**Choosing the pressure for a wanted volume per atom of Sn2Te6C (C222)**

Which pressure brings the volume per atom of Sn2Te6C (C222) to 41.035 Å³, within 0.300 Å³? PET-OMat-S calculations in UPET give the answer. Runs are possible only at 0, 1, 2 and 3 GPa.

Starting at 3 GPa gives 39.322 Å³.

Pressure lowers the volume per atom. With the current value too low, the next setting is 1 GPa, which yields 42.831 Å³.

The linear estimate from the last two runs is about 2.0 GPa, so the next run is at 2 GPa, the nearest setting: 40.886 Å³.

The target, 41.035 Å³, is reached within tolerance, so the search ends here after three runs.